Finding the pressure that gives BaSrZr2O6 (P4/mmm) a chosen volume per atom

At which pressure does the volume per atom of BaSrZr2O6 (P4/mmm) reach 14.1 Å³, to within 0.1 Å³? Calculations with rigid-ion Morse in LAMMPS are used to find out. Calculations can be run only at the following settings: 0, 3, 6 and 12 GPa.

At 3 GPa, the starting point, the result is 14.3 Å³.

The current value is too high. It is known that pressure lowers the volume per atom, so the appropriate next step is 6 GPa, for which the value is 14.1 Å³. This is within the tolerance of the target, and the search is complete.